This search asks which strain along [111] under uniaxial stress gives AlN (rock salt) a maximum zone-centre phonon frequency without LO shift of 469 cm⁻¹, to within 2 cm⁻¹. Each step is an MEAM calculation in LAMMPS. We can compute the crystal only at -1, 0, +1 and +2 %.

A first calculation at 0 % yields 448 cm⁻¹. Too low. To find the direction, we add a run at +2 % and obtain 427 cm⁻¹. Wrong direction. We switch to the other side with −1 % and obtain 468 cm⁻¹. At −1 %, the result of 468 cm⁻¹ lies within the tolerance, and the search ends after three runs.